The task is to find, among 14 crystals of space group P-3m1, one with a longitudinal speed of sound of 5.4 km/s, give or take 0.2 km/s. Candidates are calculated one by one with MACE-MPA-0 in MACE.

The table that follows sets out the mean nearest-neighbour distance for each candidate, taken from earlier calculations.

```
candidate   mean nearest-neighbour distance (Å)
BaSr2Hf3O9                                 2.24
YSc2N3                                     2.31
Hf2NbO6                                    2.19
CrPtSb2                                    2.77
MgNiO2                                     2.12
Pt3SnTe8                                   2.75
MgZn2P2                                    2.51
YInCu2O4                                   1.95
In3Te2S                                    2.99
SnPb2S3                                    2.97
Nb6CN2                                     2.18
CuPdSn2                                    2.70
Ta5Nb                                      2.86
Zr2SiN3                                    2.14
```

Among crystals of space group P-3m1, a larger mean nearest-neighbour distance has usually gone together with a lower longitudinal speed of sound. That pattern steers the search.

1. For Hf2NbO6, the first crystal calculated, the longitudinal speed of sound is 6.6 km/s.
2. Since the value is above the target, a crystal with a larger mean nearest-neighbour distance comes next. YSc2N3, whose mean nearest-neighbour distance is 2.31 Å, yields 8.9 km/s.
3. Contrary to the rule of thumb, YSc2N3 takes us further from the target, a reminder that the mean nearest-neighbour distance is not the whole story. We carry on. To bring the value down, the next choice has a larger mean nearest-neighbour distance: In3Te2S, at 2.99 Å, giving 2.9 km/s.
4. A linear estimate from the two latest results places the target at about 2.71 Å in mean nearest-neighbour distance. CuPdSn2, at 2.70 Å, is the closest remaining candidate, giving 3.6 km/s.
5. That is too low, so the next candidate should have a smaller mean nearest-neighbour distance: MgZn2P2, with 2.51 Å. It gives 5.4 km/s.

That settles it: this is the crystal that meets the target of 5.4 km/s.